The target is a mean nearest-neighbour distance of 2.7387 Å for TiTaMo6 (P4/mmm), within 0.0020 Å, and the setting to find is the strain along [100] under uniaxial stress. The runs used PBE in VASP 6.6.1. We can only run the calculations at 0, +1, +2 and +3 %.

The first run, at 0 %, gives 2.7485 Å. With the first run at the limit of the range giving a value that was too high, every remaining setting lies on one side of it. Next in line was +1 %, which gave 2.7380 Å.

That is close enough to 2.7387 Å, so no further runs are needed. Between the runs, interpolation gives 2.7387 Å at about +0.93 %.